For NiSi (Pnma), I searched for the share of Ni replaced by Pt that sets its Poisson's ratio to 0.315, within 0.001, using PBEsol in the unnamed plane-wave code. Only the following settings could be computed: 0, 25, 50, 75 and 100 %.

The first calculation, at 50 %, comes out at 0.312. Since the value is too low and one run cannot show the direction, I added a run at 100 %. It gives 0.329. The target falls somewhere between 50 % and 100 %. At 75 %, between the two, I get 0.316. That result lies within the tolerance, so three runs were all it took.